We want the biaxial strain in the (100) plane at which ZrPtS4 (C2/m) has a density of 5.43 g/cm³, give or take 0.01 g/cm³. I used optB88-vdW in CP2K to find it. At the moment the only settings I can compute are -1.5, -0.75, 0, +0.75 and +1.5 %.

At 0 %, the first result is 5.47 g/cm³.

Right now the value is too high. Since stretching a crystal usually lowers its density, I moved to +0.75 %. The value there is 5.42 g/cm³. This is close enough to 5.43 g/cm³. The search ends after two runs.